### Locating a chosen maximum zone-centre phonon frequency without LO shift among crystals that contain zirconium

Among 14 crystals that contain zirconium, we look for one whose maximum zone-centre phonon frequency without LO shift comes to 841 cm⁻¹, allowing 20 cm⁻¹. The maximum zone-centre phonon frequency without LO shift is obtained with SevenNet-l3i5 in SevenNet 0.13.0, candidate by candidate.

As a starting point, the volume per atom of each candidate is taken from earlier calculations and shown in the table.

| candidate | structure | volume per atom (Å³) |
|---|---|---|
| NaLaZr2O6 | I-42m | 13.99 |
| ZrPtGe | half-Heusler | 19.96 |
| La2ZrPbO6 | I-42m | 17.20 |
| ZrHfGe2O8 | Pm | 11.85 |
| ZrW3Si5 | Cm | 15.09 |
| Ba2ZrTiS6 | Pmm2 | 24.46 |
| Mg2ZrSnO6 | P4/mmm | 13.57 |
| ZrHfNb2O8 | C222 | 14.13 |
| ZrHfN2 | P4/mmm | 11.96 |
| Sr2ZrSnO6 | Pmm2 | 14.38 |
| ScZr2AuO6 | I-42m | 13.04 |
| Sr2ZrSnO6 | Pmna | 14.10 |
| ZrNb2Pb3O9 | Pmm2 | 14.40 |
| Ba2SrZr3O9 | Cmm2 | 15.22 |

In the search that follows, one guide is the trend seen earlier for crystals that contain zirconium: where the volume per atom is larger, the maximum zone-centre phonon frequency without LO shift is mostly lower. The first candidate is La2ZrPbO6, whose maximum zone-centre phonon frequency without LO shift comes out at 637 cm⁻¹. Being too low, the value points to a smaller volume per atom. Accordingly, Mg2ZrSnO6 (13.57 Å³) is calculated next, giving 839 cm⁻¹. This crystal is the one sought, and the search ends after two runs.